### Locating a desired minimum optical phonon frequency among crystals of the WC type

To find a crystal among 9 crystals of the WC type with a minimum optical phonon frequency of 84.7 cm⁻¹ to within 10.0 cm⁻¹, sequential PBE calculations were carried out in Quantum ESPRESSO.

Values of the bulk modulus from earlier calculations were available for all candidates and are given below.

```
candidate  bulk modulus (GPa)
VN                     334.46
ZrHf                   100.97
NbP                    185.06
MoN                    349.35
NbN                    314.35
NbAs                   159.67
TaN                    339.93
NbC                    269.42
WN                     375.47
```

Among crystals of the WC type, a higher bulk modulus had mostly gone with a higher minimum optical phonon frequency in earlier results, and this was used to select the next candidate.

The first candidate was NbC, with a calculated minimum optical phonon frequency of 480.8 cm⁻¹. As the result was too high, ZrHf followed, with a lower bulk modulus of 100.97 GPa. It gave 84.6 cm⁻¹. This crystal was accordingly the one sought, and no further candidates were examined after two runs.